At which pressure does the volume per atom of Ba2CuTeSe6 (I4/m) equal 28.64 Å³, within 0.06 Å³? PET-OMat-S calculations in UPET 0.3.1 are used to answer this. Runs are available at 0, 0.5, 1 and 1.5 GPa and at no intermediate or further settings.

The first run, at 0.5 GPa, gives 28.96 Å³. It is known that pressure lowers the volume per atom. With the current value too high, this points to 1 GPa as the next setting. The run gave 28.60 Å³. This meets the target within the tolerance. The search stops here, with two runs made in total. By interpolation between the runs, the value 28.64 Å³ corresponds to about 0.944 GPa.